Objective: a band gap of 3.171 eV ± 0.100 eV for ZnS (zinc blende), reached by adjusting the share of Zn replaced by Hg. Method: LAK, run in VASP 6.6.1. All structures were first relaxed with r2SCAN and then used as input. The search is confined to 0, 25, 50 and 75 %, since runs are possible at these settings only.

The initial calculation is made at 75 % and returns 0.677 eV. Setting 25 % was chosen next. The first run, at the end of the available range, had given a value below the target, which leaves only settings on one side. The run with 25 % gives 2.116 eV. Correct direction, insufficient step. Continuing to 0 % gives 3.220 eV. This is within tolerance of the target, and the search ends.